For TiNb2VSi4 (Pmm2), the mean nearest-neighbour distance should reach 2.563 Å, give or take 0.001 Å. The setting varied is the strain along [100] under uniaxial stress, and each run uses PBEsol in VASP. Runs are available only at the following settings: -1.2, 0, +1.2 and +2.4 %.

The first calculation is done at 0 % and comes out at 2.558 Å.

The result falls short of the target. A second run at −1.2 % is needed to see which way to go, and it gives 2.563 Å. The result lies within the tolerance, and the search is finished.